### Matching a required transverse speed of sound among crystals that contain tungsten

Which of 11 crystals that contain tungsten reaches a transverse speed of sound of 2.829 km/s, within 0.060 km/s? Candidates are calculated one after another with vdW-DF-C09 in SIESTA.

Each candidate's mean atomic mass is known in advance:

```
candidate  structure  mean atomic mass (u)
WO3        ReO3 type                 57.96
WMo        CsCl type                139.90
WS2O          P4/mmm                 65.99
RuW          WC type                142.45
WO3           P6/mmm                 57.96
RhW          WC type                143.38
WO3             Cmcm                 57.96
WO3           P4/nmm                 57.96
W2S5O         I4/mmm                 68.00
WSO2          P4/mmm                 61.97
WS3        ReO3 type                 70.00
```

The choice is guided by earlier results for crystals that contain tungsten: where the mean atomic mass is higher, the transverse speed of sound is mostly lower.

WO3 (Cmcm) is calculated first and gives 3.147 km/s. The result is above target. Next is WS3, with a higher mean atomic mass of 70.00 u, giving 3.083 km/s. The value is too high. WMo, whose mean atomic mass is higher at 139.90 u, gives 3.134 km/s. For WMo, the result departs from the target despite its mean atomic mass. The search goes on. RhW follows, chosen for its higher mean atomic mass of 143.38 u. Result: 2.670 km/s. To raise the value, RuW (mean atomic mass 142.45 u, so lower) is tried: 2.848 km/s. This is close enough to 2.829 km/s. The crystal sought has been found after five runs.